Task: among 11 crystals that contain selenium, find one with a Debye temperature of 294.67 K (tolerance 5.00 K). Method: Stillinger-Weber, in LAMMPS, one candidate per run. Volume per atom of the candidates, from earlier calculations:

\begin{tabular}{lrr}
\hline
candidate & structure & volume per atom (Å³) \\
\hline
Zn5HgTe4Se2 & P3m1 & 27.2 \\
Zn3SeS2 & Imm2 & 21.0 \\
Zn4Cd6TeSe3S6 & P1 & 24.4 \\
Hg4Te2SeS & P-42m & 30.0 \\
Cd3Hg2Se3S2 & R3m & 26.6 \\
Hg4TeSe2S & Cm & 28.6 \\
Zn3Hg3Se5S & P3m1 & 24.8 \\
Cd8Te7Se & Pmm2 & 33.1 \\
ZnHg3TeSe2S & Amm2 & 27.0 \\
Cd10Te8SeS & Pm & 32.3 \\
ZnHg3Te2SeS & Cm & 28.4 \\
\hline
\end{tabular}

Among crystals that contain selenium, a larger volume per atom has mostly gone with a lower Debye temperature in earlier results. The choice of candidate follows this trend.

Run 1, Cd3Hg2Se3S2: 233.06 K. Below the target, so the choice moves to a smaller volume per atom. Zn3SeS2 (21.0 Å³) gives 325.79 K. Since the last result is too high, the next candidate has a larger volume per atom: Zn4Cd6TeSe3S6, at 24.4 Å³, giving 297.94 K. The target is 294.67 K, and this crystal meets it. Total: three runs.